Data on In2TeSe (Cm): minimum direct gap versus biaxial strain in the (001) plane

This section follows a search for the biaxial strain in the (001) plane that brings the minimum direct gap of In2TeSe (Cm) to 0.49 eV, with a tolerance of 0.03 eV, based on revPBE+D3(BJ) runs in CP2K. Before these calculations, all structures were relaxed with PBE+D3(BJ). Runs are available at -3.6, -2.4, -1.2 and 0 % and at no other settings, which means the setting in question can only be one of these.

A first calculation at 0 % yields 0.28 eV. The first run sat at one end of the available settings, and its value came out too low. That left settings on one side only, so the search moved to -2.4 %, which gave 0.70 eV. Drawing a straight line through the two most recent points puts the target at roughly -1.2 %, and the run at -1.2 %, the nearest available setting, yields 0.48 eV. Since the value is within the tolerance, the search ends at this run, having used three runs in total.